Search log for Al2Ru (Fddd): which share of Al replaced by Si gives a lattice parameter a of 4.6952 Å, with a tolerance of 0.0030 Å? Each point is a PBEsol calculation in the unnamed plane-wave code. We can run at 0, 3.12, 6.25 and 25 %, with nothing in between.

Starting point 6.25 % yields 4.6871 Å. Below target so far. To find out which way to go, the next run is at 3.12 % and gives 4.6944 Å. This meets the tolerance. Search finished.